Aim: the share of K replaced by Na that brings the median optical transition energy of KHS (Pmc2_1) to 9.22 eV, within 0.03 eV. Method: PBEsol (shifted to the HSE06 gap) in VASP 6.6.1. The set of settings I can compute is fixed to 0, 25, 75 and 100 %, and no other setting can be checked.

My first calculation is at 25 %, with a result of 8.98 eV.

Too low so far. Since a single point does not tell me the direction, I run at 75 % as well and obtain 8.73 eV.

That was the wrong direction. Next I take 0 %, on the other side, with a result of 9.23 eV.

With this the target is met, and I close the search after three runs.